We search 8 crystals of four elements for one whose maximum zone-centre phonon frequency without LO shift equals 302.63 cm⁻¹ within 20.00 cm⁻¹. Each candidate requires a calculation with PBEsol, carried out in SIESTA 5.4.2.

The table below lists the volume per atom of every candidate, taken from earlier calculations.

```
candidate,structure,volume per atom (Å³)
Ba2YBiO6,Fm-3m,15.98
Cs2TaNbO6,Fm-3m,13.74
MgGeSeS,R3m,20.48
Ca2ZnWO6,I4/m,11.69
CaSnSO2,P4/mmm,16.79
SrTi2PbO6,Amm2,12.00
MgCdHgTe3,P3m1,34.37
GeSnTeSe,Pmm2,28.13
```

Earlier results for crystals of four elements show that those with a larger volume per atom mostly have a lower maximum zone-centre phonon frequency without LO shift. This guides the choice of the next candidate.

1. The calculation for CaSnSO2, the first candidate, yields 688.83 cm⁻¹.
2. Since the value lies above the target, GeSnTeSe follows, with its larger volume per atom of 28.13 Å³. It yields 155.42 cm⁻¹.
3. Too low. We move to a smaller volume per atom and take MgGeSeS, whose volume per atom is 20.48 Å³. The result is 260.95 cm⁻¹.

The rule guiding the search and the values computed so far both point to a volume per atom from 16.79 Å³ to 20.48 Å³. Every candidate not yet tried lies outside this interval. The search therefore ends after three runs, with MgGeSeS closest at 260.95 cm⁻¹.